The target is a lattice parameter c of 7.48 Å, within 0.05 Å, among 10 crystals with the wurtzite structure. Calculations with Stillinger-Weber in LAMMPS were done for one candidate at a time. For each candidate, the known mean atomic mass is shown in the table below.

```
candidate  mean atomic mass (u)
CdTe                      120.0
GaN                        41.9
ZnSe                       72.2
HgS                       116.3
CdS                        72.2
HgTe                      164.1
ZnTe                       96.5
HgSe                      139.8
ZnS                        48.7
CdSe                       95.7
```

Previous results indicate that, for crystals with the wurtzite structure, those with a higher mean atomic mass tend to have a larger lattice parameter c as well. I used this to select the candidates.

For the first candidate, CdS, the lattice parameter c is 6.74 Å. The result falls short of the target, so HgS was chosen for its higher mean atomic mass (116.3 u). It gives 6.76 Å. The value is below the target, so the next candidate has a higher mean atomic mass. This is HgSe (139.8 u), which gives 7.03 Å. As this is too low, a crystal with a higher mean atomic mass was needed, and HgTe, at 164.1 u, gives 7.46 Å. This is close enough to 7.48 Å to meet the tolerance, so this crystal is the one that was wanted.